Which of the 10 crystals of space group Cmmm has a formation energy of −0.424 eV/atom, within 0.090 eV/atom? To answer this, candidates were calculated one after another with PBE in Quantum ESPRESSO 7.5.

For reference, the previously calculated mean nearest-neighbour distance of each candidate is given in the table.

```
candidate	mean nearest-neighbour distance (Å)
WMoSi4	2.61
TiTaAl6	2.71
La2YAl3O9	2.04
VInO4	1.92
SiGeO4	1.82
MnMo	2.59
NbAl3O7	1.90
RuGeO4	1.94
Mg3FeB8	1.96
ZrSiSe4	2.53
```

Among crystals of space group Cmmm, earlier results show that a larger mean nearest-neighbour distance generally goes with a higher formation energy. This trend guided the choice of candidates.

We began with VInO4, for which the formation energy was calculated to be −1.847 eV/atom.

The result lies below the target. The next candidate, ZrSiSe4, has a larger mean nearest-neighbour distance (2.53 Å) and gave −0.631 eV/atom.

A straight line through the last two results places the target at a mean nearest-neighbour distance of about 2.63 Å. Of the remaining candidates, WMoSi4 (2.61 Å) comes closest, and it gave −0.416 eV/atom.

As the value lies within the tolerance, this is the crystal sought, found after three runs.